# Identifying a crystal of specified lattice parameter a among crystals of space group P4/mmm that contain selenium

Calculations with CHGNet 0.3.0, performed in the chgnet package for one candidate at a time, are used to find which of 9 crystals of space group P4/mmm that contain selenium has a lattice parameter a of 4.5507 Å to within 0.0200 Å.

For all candidates, the mean atomic mass is available in advance, as shown below.

| candidate | mean atomic mass (u) |
|---|---|
| Ba2TeSe | 120.31 |
| Pb2SeS | 131.36 |
| Cd6TeSe2S3 | 88.02 |
| Cd2TeSe | 107.85 |
| HfMoSe4 | 98.39 |
| MgZnSe2 | 61.91 |
| Pb2TeSe | 155.24 |
| Hf2SeSF4 | 68.00 |
| BaCaSeO | 68.09 |

In earlier results for crystals of space group P4/mmm that contain selenium, the crystals with a higher mean atomic mass mostly also have a larger lattice parameter a. The search makes use of this.

For MgZnSe2, the first candidate, the lattice parameter a comes out as 3.8438 Å. Since the result is too low, the search moves to a higher mean atomic mass. The candidate Pb2SeS, whose mean atomic mass is 131.36 u, gives 4.3343 Å. This is too low, so a crystal with a higher mean atomic mass is taken next. The choice is Pb2TeSe, with a mean atomic mass of 155.24 u, and it gives 4.5549 Å. It is thus the crystal that was sought, and the search ends here.